# Setting the minimum direct gap of AlB2N3 (C2/m) by varying the pressure

The pressure at which the minimum direct gap of AlB2N3 (C2/m) reaches 3.012 eV, within 0.008 eV, is sought by calculations with rev-vdW-DF2 in VASP 6.6.1. No settings other than 0, 0.5, 1 and 1.5 GPa were considered in the runs.

A first run at 0 GPa gives 2.907 eV. Since the value at the extreme setting was already too low, the search is limited to the settings on one side. 1 GPa is tried next and gives 2.994 eV. The setting is moved on in the same direction to 1.5 GPa, as the last step was too short. The result is 3.033 eV. Neither 1 GPa nor 1.5 GPa, adjacent among the available settings, gives a result within the tolerance, although the target of 3.012 eV lies between them. The closest result, 2.994 eV, is obtained for 1 GPa. The target would be reached at about 1.23 GPa on a linear estimate.